The question for TaC (WC type) is at which share of C replaced by N its lattice parameter b reaches 3.0605 Å, within 0.0060 Å. We answer it with PET-MAD-S 1.6 calculations in UPET 0.3.1. The settings available for runs are 0, 25, 50, 75 and 100 %, and only those.

We start at 75 % and get 2.9597 Å. That is too low, and one run does not show which way to move, so the second run goes at 100 %. It gives 2.9390 Å. That moved away from the target, so we switch to the other side and try 25 %. Result: 3.0231 Å. That moved toward the target but fell short, so we push on to 0 % and get 3.0598 Å. That result is within the tolerance, which wraps up the search after four runs.